The share of S replaced by O that gives Zn2AlAgS4 (I-42m) a chosen formation energy

This search looks for the share of S replaced by O that brings the formation energy of Zn2AlAgS4 (I-42m) to −1.5406 eV/atom. A deviation of up to 0.0500 eV/atom is accepted. All runs use LDA in CP2K. Calculations could be carried out at 0, 25, 50, 75 and 100 % and at no other settings.

A first calculation at 25 % returns −1.0937 eV/atom. The value exceeds the target. A second run at 0 % is needed to find the direction. It yields −0.9022 eV/atom. A linear estimate from the last two points puts the target near 83 %. We run at 75 %, the closest setting available. The result is −1.5606 eV/atom. This is close enough to the target value of −1.5406 eV/atom. The search therefore ends.